# Searching crystals of space group I4/mmm for a given mean nearest-neighbour distance

The task is to find a crystal with a mean nearest-neighbour distance of 2.67 Å, within 0.01 Å, among 9 crystals of space group I4/mmm. Each candidate is calculated separately with rev-vdW-DF2 in CP2K.

The table below lists the mean atomic masses of the candidates, which are already known.

| candidate | mean atomic mass (u) |
|---|---|
| Sr2ZnP2 | 60.51 |
| Sr2ZnAs2 | 78.09 |
| Pt2Mo | 162.04 |
| TaW2 | 182.88 |
| GaAu2 | 154.55 |
| Cs2GeSnBr2Cl4 | 75.88 |
| Rh | 102.91 |
| ScAl8Cu4 | 39.62 |
| Sr2ZnN2 | 53.73 |

For crystals of space group I4/mmm, previous results link the two properties. A higher mean atomic mass usually comes with a larger mean nearest-neighbour distance. This guides the choice.

1. For TaW2, the first candidate, the calculation yields 2.76 Å.
2. Too high a result points to a crystal with a lower mean atomic mass. The choice is Pt2Mo, with 162.04 u. It yields 2.75 Å.
3. The next candidate, Rh, has a lower mean atomic mass of 102.91 u, since the last result was too high. It gives 2.67 Å.

With this result the target is met within the tolerance. This crystal is the answer, and the search took three runs.